Among 10 crystals that contain gallium, one with an effective electron mass of 0.132 mₑ (within 0.007 mₑ) is sought. Candidates are calculated one after the other with PBE+D3(BJ) in VASP 6.6.1.

The following table lists the previously calculated minimum direct gap of each candidate.

<table>
<tr><th>candidate</th><th>structure</th><th>minimum direct gap (eV)</th></tr>
<tr><td>Ga4Se3S</td><td>Pm</td><td>0.95</td></tr>
<tr><td>AlGa4In3Se8</td><td>P3m1</td><td>0.62</td></tr>
<tr><td>Al2GaBN4</td><td>Cm</td><td>3.00</td></tr>
<tr><td>LiGaBr4</td><td>Cmmm</td><td>1.12</td></tr>
<tr><td>Ga3Se3N</td><td>P-62m</td><td>1.47</td></tr>
<tr><td>AlGa2BAs4</td><td>Pm</td><td>0.69</td></tr>
<tr><td>Ga4N3Cl3</td><td>Cm</td><td>2.14</td></tr>
<tr><td>GaInSeS</td><td>Pm</td><td>0.70</td></tr>
<tr><td>GaIn3O6</td><td>R3</td><td>1.37</td></tr>
<tr><td>AlGaTe2</td><td>P3m1</td><td>0.97</td></tr>
</table>

Earlier results for crystals that contain gallium indicate that those with a larger minimum direct gap mostly have a larger effective electron mass, and the choice was guided by this.

Starting with GaIn3O6, a value of 0.158 mₑ is found. To bring the result down, LiGaBr4 was tried, having a smaller minimum direct gap of 1.12 eV. It gives 0.275 mₑ. For LiGaBr4, the result went the wrong way despite its minimum direct gap. Other factors besides minimum direct gap clearly play a part, so further candidates are calculated. As the result is above the target, AlGa4In3Se8 was chosen next for its smaller minimum direct gap (0.62 eV). This gives 0.102 mₑ. Taking the last two results as a straight line, the target corresponds to a minimum direct gap of roughly 0.71 eV. GaInSeS (0.70 eV) is the nearest remaining candidate, and 0.120 mₑ is obtained for it. The value is too low. A candidate with a larger minimum direct gap, Ga4Se3S at 0.95 eV, was calculated next and yields 0.132 mₑ. The search therefore stops here, since this is the crystal that was sought.